Target effective electron mass 0.375 mₑ, tolerance 0.050 mₑ, among 14 crystals that contain bismuth. Calculations one candidate at a time, SCAN in VASP 6.6.1. Structures: relaxed with PBE before these calculations. Candidates and their minimum direct gap from prior calculations:

| candidate | structure | minimum direct gap (eV) |
|---|---|---|
| LuAl2BiO6 | R3 | 3.3 |
| AlFe2BiO6 | R3 | 1.4 |
| Bi2S3 | Pnma | 1.5 |
| BiSbTe3 | Pmc2_1 | 0.6 |
| Bi2Te3 | Pnma | 0.7 |
| AlBi3O6 | Cm | 2.0 |
| NaZr2BiO6 | Fm-3m | 1.0 |
| Au2BiAsO8 | C2 | 1.4 |
| Ca2Bi2O5 | P2_1/c | 2.2 |
| CsTi2BiO6 | P4/mmm | 2.3 |
| CaSnBi2O6 | R-3 | 3.0 |
| LiBiO3 | R-3 | 1.6 |
| Ca2Mg4Bi3As | Cm | 0.7 |
| Bi2Se3 | Pnma | 1.1 |

The choice of candidate relies on earlier results for crystals that contain bismuth, in which a larger minimum direct gap mostly came with a larger effective electron mass.

For CsTi2BiO6, calculated first, the result is 0.835 mₑ. The result is too high. The next candidate is Bi2S3, with a smaller minimum direct gap of 1.5 eV. It gives 0.337 mₑ. The target was 0.375 mₑ, and this crystal meets it. Search stopped after two runs.